PBEsol calculations in GPAW locate the thickness of a film with (010) faces that gives MgZn2O3 (Imm2) a minimum direct gap of 1.80 eV, within 0.03 eV. We can run calculations only at 4.8, 9.7, 14.5 and 19.4 Å.

At 14.5 Å, the first run yields 1.61 eV. That lies below the target. One run cannot show which way to move, so the next run goes to 19.4 Å and gives 1.53 eV. The change goes the wrong way. The next run, at 9.7 Å on the other side, gives 1.79 eV. The result lies within the tolerance, which ends the search after three runs.